Target: a volume per atom of 13.424 Å³ for Ti2Ta2NbCo5 (P4/mmm), within 0.020 Å³. Variable: biaxial strain in the (110) plane. Method: PBEsol in GPAW 26.7.0. Runs are available only at -3, -1.5, 0, +1.5 and +3 %.

The first run, at 0 %, gives 13.234 Å³. The result so far is too low, and stretching a crystal usually gives it more volume. This points to +1.5 %, which gives 13.326 Å³. By a linear estimate the target lies at about +3.1 %. The next run is at the nearest available setting, +3 %: 13.422 Å³. The target is 13.424 Å³, and this result is within tolerance. The search ends after three runs.